### Search for the pressure that gives BPO4 (I-4) the wanted band gap

For BPO4 (I-4), the pressure was sought at which the calculated band gap equals 7.67 eV within 0.01 eV. All runs used PBE+D3(BJ) in CP2K. Runs are restricted to 0, 1.5, 3 and 4.5 GPa.

Starting at 0 GPa, the calculation yields 7.53 eV. Here the opening run sat at a limit of the range and came out too low. The search therefore turns to the remaining side, where 3 GPa gives 7.66 eV. With this value inside the tolerance, the search is complete.